Which of the 9 crystals of space group Fm-3m that contain oxygen reaches a shear modulus of 98.67 GPa, within 3.00 GPa? The candidates are calculated in turn with PBE, using Quantum ESPRESSO 7.5. Earlier calculations give the formation energy for each candidate, as shown below.

| candidate | formation energy (eV/atom) |
|---|---|
| Sr2TiPbO6 | −2.36 |
| Ba2CaMoO6 | −2.70 |
| Na2TaNbO6 | −2.56 |
| SrTi2PbO6 | −2.70 |
| Ba2NbAlO6 | −2.92 |
| Ba2TiPbO6 | −2.38 |
| Sr6SnPbO2 | −1.49 |
| Ca6Ge2SO | −1.25 |
| BaSrHf2O6 | −3.35 |

In earlier results for crystals of space group Fm-3m that contain oxygen, the formation energy and the shear modulus mostly move in opposite directions: a higher formation energy goes with a lower shear modulus. This is used to select the next candidate. Starting with Sr2TiPbO6, the shear modulus is found to be 67.70 GPa. This is too low, so a crystal with a lower formation energy is chosen next: Ba2NbAlO6, with a formation energy of −2.92 eV/atom. It gives 92.49 GPa. The result falls short of the target. The next candidate therefore has a lower formation energy: BaSrHf2O6 (−3.35 eV/atom), which gives 99.29 GPa. This agrees with the target of 98.67 GPa within the tolerance, which identifies the crystal sought after three runs.